This search covers 13 crystals that contain titanium. The goal is a formation energy of -2.2270 eV/atom, within 0.1000 eV/atom. Candidates are calculated one at a time with r2SCAN in GPAW 26.7.0. The following table gives the known mean atomic mass of every candidate.

| candidate | structure | mean atomic mass (u) |
|---|---|---|
| TiTaSi2 | Pmc2_1 | 71.2 |
| ZrHfTiRuN4 | Pm | 59.3 |
| TiSeS | Pc | 53.0 |
| TiGe2O6 | C2 | 32.1 |
| TiTaSn2O6 | P4/mmm | 56.2 |
| HfTiO | P2/c | 80.8 |
| BaSr2Ti3O9 | P-3m1 | 40.0 |
| TiNi8Si6Ge | R3 | 47.4 |
| CaTiO3 | Cmcm | 27.2 |
| TiPtSi4 | Amm2 | 59.2 |
| ZrTiCN | R3m | 41.3 |
| Ti2TaRu4Mo | P4/mmm | 97.1 |
| TiTa2C3 | P-3m1 | 74.3 |

Earlier results for crystals that contain titanium show a trend. Those with a higher mean atomic mass mostly have a higher formation energy. We use this to choose the next candidate.

1. We start with ZrHfTiRuN4. The result is -1.3483 eV/atom.
2. Too high. We move to a lower mean atomic mass and choose ZrTiCN (41.3 u). The result is -1.4845 eV/atom.
3. The result is above the target. The next candidate should have a lower mean atomic mass. We take CaTiO3, whose mean atomic mass is 27.2 u. It gives -3.4142 eV/atom.
4. A linear estimate from the last two results points to a mean atomic mass near 35.9 u. The closest remaining candidate is TiGe2O6 (32.1 u). The result is -2.2087 eV/atom.

This crystal meets the tolerance. The search ends after four runs.